# Finding the biaxial strain in the (0001) plane that gives SrZrN2 (R-3m) a chosen volume per atom

For SrZrN2 (R-3m) I look for the biaxial strain in the (0001) plane at which the volume per atom comes to 14.43 Å³, within 0.04 Å³, using PBE calculations in Quantum ESPRESSO. For this question I work with the settings -2.4, -1.6, -0.8 and 0 % only, because those are the ones at which a run can be done.

Starting at 0 %, I find 14.69 Å³. Since the value is too high and stretching a crystal usually gives it more volume, I shift to -0.8 %. The result there is 14.51 Å³. The value moved towards the target without reaching it, so I go further, to -2.4 %. It gives 14.13 Å³. One result at -2.4 % and one at -0.8 % enclose the target. The run at -1.6 %, between the two, gives 14.32 Å³. I cannot reach 14.43 Å³ with the settings available. The neighbours -1.6 % and -0.8 % bracket it without either being within the tolerance. My best choice is -0.8 %, with 14.51 Å³, and a straight line between the two results suggests about -1.14 %.